# Biaxial strain in its plane and the band gap of AlAuSe2 (single layer)

The aim of this series of runs is to find the biaxial strain in its plane at which the band gap of AlAuSe2 (single layer) reaches 0.598 eV, within 0.005 eV. Each run is an RPBE calculation in VASP. Runs can be carried out at 0, +0.75, +1.5 and +3 % and at no other settings.

The initial run is made at 0 % and gives 0.587 eV.
The search began at one end of the settings, where the result turned out too low. Only one direction was left open after that, and the following run, at +1.5 %, gave 0.634 eV.
The target now lies between the results at 0 % and +1.5 %, so the next run is at +0.75 %, between the two, and gives 0.610 eV.
Although the target of 0.598 eV lies between the results of 0 % and +0.75 %, which are neighbours among the available settings, neither result is within the tolerance, so no setting was found. Of the two, 0 % is closer, at 0.587 eV, and a straight line through both results reaches the target near +0.36 %.